**Screening crystals that contain sulfur by density**

The runs below search 9 crystals that contain sulfur for one with a density of 4.64 g/cm³, within 0.02 g/cm³. Candidates are taken in turn, and each is calculated with HSE06 in the unnamed code.

The table below gives the mean atomic mass of each candidate, which was already known before the search began.

| candidate | structure | mean atomic mass (u) |
|---|---|---|
| ScAgS2 | P-42_1m | 54 |
| ZnS | zinc blende | 49 |
| MgAg2GeSe2S2 | Fmm2 | 67 |
| Cu3AsSeS3 | R3m | 55 |
| Zn3Cd2SeS4 | I-4m2 | 63 |
| ZnCd2Hg2S5 | Cm | 85 |
| MgCdS2 | P-3m1 | 50 |
| GaCuSeS | Cc | 61 |
| Ti2S | P6_3/mmc | 43 |

The choice of candidates followed a trend seen in earlier results for crystals that contain sulfur, where a higher mean atomic mass mostly comes with a higher density.

The search starts with Cu3AsSeS3, whose density comes out at 4.77 g/cm³. Being above the target, this calls for a lower mean atomic mass. The next candidate is therefore MgCdS2, whose mean atomic mass of 50 u leads to 4.36 g/cm³. A straight line through the last two results puts the target at a mean atomic mass of about 53 u. Of the candidates left, ScAgS2 comes closest, with 54 u, and gives 4.65 g/cm³. This crystal is therefore the one the search was looking for, found after three runs.